**Choice of biaxial strain in the (0001) plane for a target density in Cd2TeSe (P3m1)**

This entry determines, by PBE calculations in VASP 6.6.1, the biaxial strain in the (0001) plane at which Cd2TeSe (P3m1) attains a density of 5.534 g/cm³ within 0.020 g/cm³. Calculations can be done at -3, -1.5, 0, +1.5 and +3 % and at no other settings.

The run at 0 % comes first and gives 5.429 g/cm³. With the value too low at this point, I use the fact that stretching a crystal usually lowers its density. Accordingly I run -3 % next, which gives 5.635 g/cm³. A straight line through the last two runs reaches the target at about -1.5 %. The nearest setting available is -1.5 %, which gives 5.530 g/cm³. This meets the target of 5.534 g/cm³ within the tolerance, so no further run is needed.

For reference, here are all the runs described so far, in the order they were made.

| strain (%) | density (g/cm³) |
|---|---|
| 0 | 5.429 |
| -3 | 5.635 |
| -1.5 | 5.530 |